The question is at which biaxial strain in the (0001) plane the density of ZnCu2SnO4 (P-3m1) reaches 5.88 g/cm³, within 0.01 g/cm³. We answer it with MACE-MPA-0 calculations in MACE 0.3.16. For this question, only the settings -2.4, -1.6, -0.8 and 0 % are open to us in the runs.

The first run, at 0 %, gives 5.68 g/cm³. Known from physics: stretching a crystal usually lowers its density. With the current value too low, the search moves to -1.6 % and obtains 5.81 g/cm³. The last two runs, joined by a straight line, point to roughly -2.46 %. At -2.4 %, the nearest setting available, the result is 5.87 g/cm³. The target is reached within the tolerance after three runs, and the search is complete.